In this section, the pressure was sought at which the band gap of Zn2SeS (P3m1) reached 1.384 eV to within 0.008 eV. The runs were made with PBE in the unnamed code. Only the settings 0, 1, 2 and 3 GPa were open to calculation.

At 0 GPa, the first calculation yielded 1.327 eV.

The opening run sat at the limit of the available settings and fell short of the target. With every remaining setting lying on one side, 1 GPa followed and gave 1.384 eV.

The result was therefore close enough to the target of 1.384 eV, and no further runs were made.